# Worked solution: matching the minimum direct gap of CaSb2O6 (P-31m) by choice of biaxial strain in the (10-10) plane

The task is to find the biaxial strain in the (10-10) plane that brings the minimum direct gap of CaSb2O6 (P-31m) to 3.12 eV within 0.01 eV. I use PBEsol in VASP 6.6.1 for each run. I can only carry out calculations at 0, +0.8, +1.6 and +2.4 % and at no other setting.

At 0 % I obtain 3.14 eV.

Starting from the extreme setting gave a value that is too high, so I move inward to +1.6 %. The result is 3.09 eV.

From the last two points, a straight line gives roughly +0.64 %. The closest setting I can use is +0.8 %, and it gives 3.12 eV.

I am now within the tolerance of the target and stop after three runs.